For RbNaO (P4/nmm), the pressure was sought at which the band gap equalled 2.684 eV to within 0.050 eV. The runs used HSE06@PBE in GPAW. Before these calculations, the structures had been relaxed with PBEsol. The workflow allowed runs at 0, 1.5, 3 and 6 GPa and at no other settings.

Starting at 0 GPa, the calculated value was 2.178 eV. The first run sat at one end of the range of settings and fell short of the target. With settings left on one side only, 3 GPa was chosen next. It gave 2.717 eV. The tolerance was met at this point, and the search ended. By interpolation, 2.684 eV exactly would lie at about 2.82 GPa.